This memo covers a search through 14 crystals of three elements for a transverse speed of sound of 3.5 km/s, with a tolerance of 0.1 km/s. I run LDA calculations in SIESTA on one candidate at a time. The mean atomic mass of each candidate is known in advance, as listed here.

| candidate | structure | mean atomic mass (u) |
|---|---|---|
| NaCaP | P-62m | 31.3 |
| LiAlGe | half-Heusler | 35.5 |
| Cd4S3O | Pm-3m | 70.2 |
| Sc2GaN3 | P-3m1 | 33.6 |
| InCuO2 | P6_3/mmc | 52.6 |
| ZnCdO2 | P3m1 | 52.4 |
| Ga2SbAs | P-4m2 | 84.0 |
| MgSiN2 | P3m1 | 20.1 |
| NaCuSe | P4/nmm | 55.2 |
| GaBP2 | P-4m2 | 35.6 |
| Mg5TeSe4 | I-4m2 | 56.5 |
| B2PN | P-4m2 | 16.7 |
| IrRuO4 | I4_1md | 59.5 |
| BaNa2S2 | P-3m1 | 49.5 |

Earlier results for crystals of three elements show that those with a higher mean atomic mass mostly have a lower transverse speed of sound. This relation guides the choice among the candidates.

I began with Sc2GaN3. Its transverse speed of sound comes out as 4.9 km/s.

Above the target, so next comes BaNa2S2, whose mean atomic mass is higher at 49.5 u. It gives 2.7 km/s.

That is too low, so the next candidate should have a lower mean atomic mass. I chose GaBP2, whose mean atomic mass is 35.6 u. It gives 4.8 km/s.

I am closing this search without a match after three runs. To reach 3.5 km/s, the results and the search rule put the required mean atomic mass between 35.6 u and 49.5 u, and I have no untried candidate in that interval. The nearest result came from BaNa2S2, with 2.7 km/s.